# Selection of a crystal with a prescribed minimum direct gap from crystals that contain gallium

Out of 15 crystals that contain gallium, the search looks for one with a minimum direct gap of 3.741 eV ± 0.100 eV. Each candidate is calculated in turn with PBEsol in ABINIT. The formation energy of each candidate is known from earlier calculations and is listed below.

```
candidate,structure,formation energy (eV/atom)
SrCaGaSbO6,I-4,-2.280
Ga5As4P,R3m,-0.327
GaInO3,R3m,-1.465
KGaSiO4,P6_3,-2.395
LiGaO2,I4_1/amd,-2.024
Y2GaInO6,P-6m2,-2.700
Al3GaO6,R3,-2.818
LuGaO3,P6_3/mmc,-2.776
GaAlN2,I-42d,-1.058
YScGaN3,I4mm,-1.266
Ga3P2N,Imm2,-0.352
AlGaO3,R-3,-2.520
ZnGa4CdO8,F-43m,-1.777
Ga2InBiO6,P-3m1,-1.609
Sc4GaN5,C2/m,-1.697
```

The search draws on a tendency seen in earlier results for crystals that contain gallium, where those with a higher formation energy mostly have a smaller minimum direct gap. For Ga5As4P, the first crystal calculated, the minimum direct gap is 0.608 eV. Too low, so the search moves to a lower formation energy. LiGaO2, with -2.024 eV/atom, gives 3.714 eV. The search therefore ends with this crystal, having required two runs in total.